### Target band gap of MoTe2 (single layer) and the corresponding strain along a shortest lattice vector under uniaxial stress

A band gap of 1.090 eV, within 0.009 eV, was sought for MoTe2 (single layer) by varying the strain along a shortest lattice vector under uniaxial stress. All runs were performed with PBEsol in Quantum ESPRESSO 7.5. No settings other than 0, +1.2, +2.4 and +4.8 % can be used in the calculations.

At +4.8 %, the first calculation yielded 0.994 eV.

With the first run placed at the end of the range and its value found to be too low, the settings on one side were excluded. The calculation at +2.4 % followed and gave 1.095 eV.

As this falls within the tolerance, no further settings were examined.

Interpolation between the runs places exactly 1.090 eV at about +2.52 %.